Calculations with PBE in VASP are used to find at which biaxial strain in the (0001) plane the mean nearest-neighbour distance of Si3Ge3N8 (P-6) comes to 1.8057 Å, within 0.0020 Å. Calculations can be done at 0, +1.2, +2.4 and +3.6 % only.

First run: +1.2 %, giving 1.7854 Å. The last result is too low, and stretching a crystal usually moves its atoms apart. The next setting is +3.6 %. It yields 1.8066 Å. This value is within the tolerance of the target. The search took two runs in total. The exact target of 1.8057 Å lies at about +3.50 %, by interpolation between runs.